The question for Al5Co2 (P6_3/mmc) is at which biaxial strain in the (0001) plane its volume per atom reaches 13.484 Å³, within 0.020 Å³. We answer it with PET-MAD-S 1.6 calculations in UPET. The calculations can be done at 0, +0.8, +1.6 and +2.4 % and at no other settings.

A first run at +2.4 % yields 13.957 Å³.

Our current value was too high. Physics helps here: stretching a crystal usually gives it more volume. That fixes the side of the next setting, +0.8 %, and the run there gave 13.648 Å³.

From a linear estimate through the last two points, the target lies near -0.05 %. We ran the closest available setting, 0 %, and obtained 13.493 Å³.

That result falls inside the tolerance, and the search ends after three runs.